**Dependence of the mean nearest-neighbour distance of Ge (diamond) on share of Ge replaced by Sn**

The share of Ge replaced by Sn is sought at which Ge (diamond) has a mean nearest-neighbour distance of 2.70 Å, with a tolerance of 0.01 Å. Calculations with PET-MAD-S 1.6 in UPET decide the question. The set of permitted settings is restricted to 0, 25, 62.5, 75 and 100 %.

The search begins at 75 %, where the value obtained is 2.73 Å. Result above target, direction unknown. Second run at 62.5 %: 2.70 Å. The deviation from 2.70 Å is within the tolerance. The search is complete after two runs.